Which of 8 films with (110) faces has an electron affinity of 1.8 eV, give or take 0.1 eV? To answer this, we calculate the electron affinity of one candidate after another, using PBEsol in GPAW.

From earlier calculations we know the band gap of each candidate, and these values are collected in the table that follows.

```json
[
  {"candidate": "CdO(110)", "crystal structure": "zinc blende", "film": "7.2 Å", "band gap (eV)": 0.61},
  {"candidate": "Ba2PtH6(110)", "crystal structure": "Cmce", "film": "8.2 Å", "band gap (eV)": 1.96},
  {"candidate": "MoSnO4(110)", "crystal structure": "I4_1md", "film": "4.7 Å", "band gap (eV)": 2.75},
  {"candidate": "SrF2(110)", "crystal structure": "fluorite", "film": "14.3 Å", "band gap (eV)": 5.64},
  {"candidate": "CaTe(110)", "crystal structure": "rock salt", "film": "11.1 Å", "band gap (eV)": 1.24},
  {"candidate": "SrTe(110)", "crystal structure": "rock salt", "film": "11.7 Å", "band gap (eV)": 1.35},
  {"candidate": "CdGeP2(110)", "crystal structure": "I-42d", "film": "6.1 Å", "band gap (eV)": 0.56},
  {"candidate": "GeSe2(110)", "crystal structure": "I-42d", "film": "14.3 Å", "band gap (eV)": 1.35}
]
```

Earlier results for films with (110) faces show that those with a larger band gap mostly have a smaller electron affinity, and we use this to guide the choice of candidates. Our first choice is SrTe(110). Its electron affinity is 2.7 eV. Too high. A crystal with a larger band gap should bring us closer, so we try Ba2PtH6(110) with 1.96 eV, which gives 1.8 eV. This matches the target of 1.8 eV, so the search stops after two runs.